For CoCuAu2Pd2 (Pm), the biaxial strain in the (001) plane yielding a mean nearest-neighbour distance of 2.622 Å to within 0.001 Å is sought. PET-OMat-S calculations with UPET 0.3.1 are used for this purpose. Calculations were restricted to -2, -1, 0, +1 and +2 %.

The first run, at 0 %, gives 2.628 Å. This exceeds the target, and with only one run available the direction of change is unknown. A run at -1 % gives 2.633 Å. The target is estimated at roughly +1.2 % by a straight line through the last two points. The calculation is performed at the nearest available setting, +1 %, giving 2.623 Å. This result is within the tolerance, so the search was concluded.